Goal: find the share of Se replaced by S that brings the density of LiIn2BiSe2 (I-4m2) to 5.68 g/cm³, give or take 0.02 g/cm³. Method: PBEsol, code: the unnamed code. Only 0, 25, 50, 75 and 100 % are available as settings for a run.

We start at 50 % and get 5.50 g/cm³. Too low, but one point says nothing about the direction. A second run at 25 % gives 5.59 g/cm³. Since the last step fell short, the next setting is 0 %, beyond it. It yields 5.68 g/cm³. This is close enough to the target of 5.68 g/cm³, and the search stops after three runs.